**Searching among crystals that contain hafnium for a prescribed formation energy**

Calculations with LDA in Quantum ESPRESSO are performed on one candidate at a time to find which of 14 crystals that contain hafnium has a formation energy of -3.609 eV/atom, within 0.100 eV/atom. The following table lists the candidates together with their mean nearest-neighbour distance, taken from earlier calculations.

```
candidate,mean nearest-neighbour distance (Å)
HfCo2 (cubic Laves),2.50
HfVSi2 (Pmmm),2.61
Sr2ZrHfS5O (Cm),2.41
HfMoTeS3 (P3m1),2.51
HfSnO4 (Cmmm),2.06
HfNbC (R3m),2.18
Hf2Mo2C3N (R3m),2.19
Hf3Ge3N8 (C2),1.88
HfSi5N8 (I-4),1.74
Ca2ZrHfO6 (P4/mmm),2.18
HfTaC2 (P4/mmm),2.24
HfTiO4 (Pc),1.90
CaHfCo5Ni5 (Cmm2),2.38
Hf2AsC (R-3m),2.40
```

In earlier results for crystals that contain hafnium, crystals with a larger mean nearest-neighbour distance were mostly found to have a higher formation energy, and this was taken into account in choosing the next candidate.

1. The first candidate is HfMoTeS3, for which a formation energy of -0.985 eV/atom is obtained.
2. The value is too high, and HfTiO4, having a smaller mean nearest-neighbour distance of 1.90 Å, is therefore examined. It gives -3.696 eV/atom.

This crystal meets the target within the tolerance and is thus the one being looked for.